# Control of the Fermi velocity of CdAu (CsCl type) through the biaxial strain in the (001) plane

Calculations with VASP at the PBEsol level were used to find the biaxial strain in the (001) plane for which the Fermi velocity of CdAu (CsCl type) lies within 0.01 ×10⁵ m/s of 14.89 ×10⁵ m/s. I could run the calculations only at the following settings: 0, +0.8, +1.6 and +2.4 %.

The starting point was 0 %, where the value came out as 15.18 ×10⁵ m/s. At the extreme setting used first, the result came out too high. This left settings on one side only, and the following run, at +0.8 %, gave 15.11 ×10⁵ m/s. The change was in the right direction but too small. A run at +1.6 % gave 15.02 ×10⁵ m/s. A linear estimate from the last two results puts the target near +2.76 %. I used the closest available setting, +2.4 %, which gave 14.89 ×10⁵ m/s. This is within the tolerance, so the search ended there after four runs.